**Locating the pressure at which Al2In2Sb3As (Imm2) attains a prescribed lattice parameter a**

The question here is at which pressure the lattice parameter a of Al2In2Sb3As (Imm2) reaches 5.7375 Å, within 0.0010 Å, and calculations with PBE in the unnamed plane-wave code are used to answer it. It should be kept in mind that the available settings are restricted to 0, 0.5, 1 and 2 GPa, and no calculation can be performed between or beyond them.

We begin at 0 GPa, where the calculation gives 5.7455 Å. It is known that pressure usually shortens the lattice parameters. With the current value too high, this fixes the side on which the search must continue, and the run with 0.5 GPa returned 5.7427 Å. The last two runs, joined by a straight line, suggest that the target is reached at about 1.43 GPa. We therefore take 1 GPa, the nearest setting, and obtain 5.7375 Å. With this value inside the tolerance, the search comes to an end.